On the biaxial strain in the (010) plane required for a given density of NiRuGe2 (P2_1)

This section seeks the biaxial strain in the (010) plane that brings the density of NiRuGe2 (P2_1) to 9.70 g/cm³ within 0.01 g/cm³, using a series of PBEsol calculations in Quantum ESPRESSO. The set of settings at which calculations were possible is limited to -2.4, -1.6, -0.8 and 0 %.

The starting point is 0 %, for which the calculation returns 9.58 g/cm³.

At this stage the result is too low. It is known that stretching a crystal usually lowers its density, and the search therefore moves to -1.6 %. This setting gives 9.70 g/cm³.

With this result inside the tolerance, the search is complete after two runs.